Target: a density of 9.002 g/cm³, within 0.200 g/cm³. Candidates: 12 crystals of space group I4/mmm. Each is calculated in turn with PBE in GPAW. Known mean atomic mass for each candidate:

```
candidate	mean atomic mass (u)
ZrAg2	102
Ta2O5	63
LuCu2Si2	72
LaMn2Ge2	79
K2PdF4	37
CoNi2Si6	38
Ga2Fe9Si	56
Ga2BC2	35
Pd	106
Sc3InN4	38
SnPb2Se3	128
Ga2AgS4	54
```

The choice follows a trend seen in earlier results for crystals of space group I4/mmm. There, a higher mean atomic mass mostly means a higher density. The search starts with LuCu2Si2. The result is 7.699 g/cm³. The result is below the target. ZrAg2 has a higher mean atomic mass (102 u) and is tried next. It gives 8.874 g/cm³. ZrAg2 meets the target with 8.874 g/cm³. The search took two runs.